Which of 15 crystals that contain oxygen has a minimum direct gap of 1.23 eV, within 0.09 eV? We calculate the minimum direct gap for one candidate at a time, with LDA in CP2K. Here is the volume per atom of each candidate, as known from earlier calculations.

| candidate | structure | volume per atom (Å³) |
|---|---|---|
| Mg5CdO6 | Cm | 12.421 |
| SnPbO3 | cubic perovskite | 13.025 |
| YCuO2 | P6_3/mmc | 14.669 |
| MgScGaO4 | R3m | 11.023 |
| TiGeN2O | Cc | 14.887 |
| MgO | wurtzite | 11.718 |
| ZnGe2O3 | C2/m | 13.159 |
| ScAl2InO6 | P-3m1 | 10.356 |
| Sc2O3 | C2/m | 11.513 |
| ScGa2InO6 | P-3m1 | 11.057 |
| RbKPb2O3 | R-3m | 22.095 |
| SnSO4 | Pnma | 13.136 |
| PbTiO3 | I4/m | 13.911 |
| PbO | Pbcm | 18.192 |
| Al3NO3 | R-3m | 8.868 |

The choice follows a trend from earlier results for crystals that contain oxygen: a larger volume per atom mostly comes with a smaller minimum direct gap.

First we calculate SnPbO3. We get 2.44 eV. This is too high. So we pick a crystal with a larger volume per atom: PbO, with 18.192 Å³. It gives 2.21 eV. Above the target. Next comes RbKPb2O3, with a larger volume per atom of 22.095 Å³. It gives 1.29 eV. This is the crystal we are looking for, so the search ends.